Which of 15 crystals that contain scandium comes to a band gap of 1.064 eV, within 0.200 eV, was determined through successive PBEsol calculations in CP2K 2026.2, one candidate per run.

Values of the formation energy from earlier calculations are available for all candidates and are given in the table.

| candidate | formation energy (eV/atom) |
|---|---|
| Sc4GaInN6 (Cm) | −1.3605 |
| ScNbPb2O6 (P4/mmm) | −2.3114 |
| ScAl2GaN4 (P2/m) | −1.2050 |
| ScAlN2 (Cm) | −1.6521 |
| Sc2Pd2Pb (P4/mbm) | −0.7809 |
| YScN2 (R3m) | −1.6275 |
| ScAg3C (Pm-3m) | 0.5696 |
| Sc4InN5 (R-3m) | −1.6812 |
| Sc6InN7 (R-3m) | −1.8198 |
| LaScTaNbO8 (I-4) | −3.1683 |
| ScAg (CsCl type) | −0.3032 |
| ScGaSb2 (C222_1) | −0.4676 |
| Sr2ScNbO6 (P4/mmm) | −3.1546 |
| ScAlO3 (R-3c) | −3.2632 |
| ScAlO3 (R32) | −3.3030 |

The choice was guided by earlier results for crystals that contain scandium, in which a higher formation energy usually accompanied a smaller band gap. For ScAg3C, the first crystal calculated, the band gap is 0.000 eV. The value being too low, the search turns to ScGaSb2, which has a lower formation energy (−0.4676 eV/atom). Its calculated value is 0.000 eV. Since the value falls short of the target, the next candidate is Sc4GaInN6, whose formation energy is lower at −1.3605 eV/atom. Its result is 1.123 eV. Its result meets the target of 1.064 eV within the tolerance, which identifies it as the crystal sought.